The question here is at which strain along [11-20] under uniaxial stress the mean nearest-neighbour distance of CoNiO4 (R-3m) reaches 1.8569 Å, within 0.0009 Å, and we answer it with PBE+D3(BJ) calculations in VASP 6.6.1. What we have to work with is a fixed set of settings, namely -4.5, -3, -1.5 and 0 %.

First we try -3 %. That gives 1.8615 Å. The value so far is too high, and since stretching a crystal usually moves its atoms apart, the next setting to try is -4.5 %, which gives 1.8563 Å.

This lands close enough to 1.8569 Å, so we are done after two runs. Exactly 1.8569 Å would come at about -4.33 %, interpolating between the runs.